# Going through films with (010) faces that contain germanium to match an ionisation energy

The goal is to find, among 16 films with (010) faces that contain germanium, one with an ionisation energy of 4.3 eV to within 0.1 eV. We compute the ionisation energy candidate by candidate, using r2SCAN in VASP. We can write down the band gap for each candidate, since earlier calculations already give it:

| candidate | crystal structure | film | band gap (eV) |
|---|---|---|---|
| GeSnN2(010) | Ima2 | 11.5 Å | 0.81 |
| GeSe2O6(010) | P2_1/c | 7.0 Å | 3.79 |
| TiGeO4(010) | Cmmm | 13.0 Å | 1.75 |
| SiGeSnN4(010) | P2_1/m | 4.7 Å | 0.33 |
| Si3Ge(010) | Pmc2_1 | 20.1 Å, H-capped | 0.77 |
| SiGe(010) | Ama2 | 11.1 Å, H-capped | 1.34 |
| Sc2Ge2Te4Se(010) | Cm | 11.5 Å | 1.34 |
| SiGeN2O(010) | Cc | 8.5 Å | 2.83 |
| ZrGeO4(010) | Cmmm | 10.0 Å | 1.19 |
| Ca2GeSn(010) | Amm2 | 4.6 Å | 0.19 |
| Si6GeC(010) | Cm | 3.7 Å | 0.82 |
| Si2Ge(010) | Imm2 | 11.7 Å, H-capped | 1.18 |
| MgGeP2(010) | Pna2_1 | 8.2 Å | 1.66 |
| GeSnSb2Te5(010) | Cm | 6.2 Å | 0.95 |
| SiGe3(010) | Imm2 | 19.6 Å, H-capped | 0.57 |
| Si2GeN4(010) | P2_1/m | 7.4 Å | 1.34 |

We can lean on earlier results here. For films with (010) faces that contain germanium, a larger band gap mostly comes with a higher ionisation energy.

The search opens with Si3Ge(010), with an ionisation energy of 4.5 eV.

The value is too high. A crystal with a smaller band gap is taken next, SiGe3(010) (0.57 eV), and gives 4.3 eV.

Here we have it: this crystal is the one we wanted.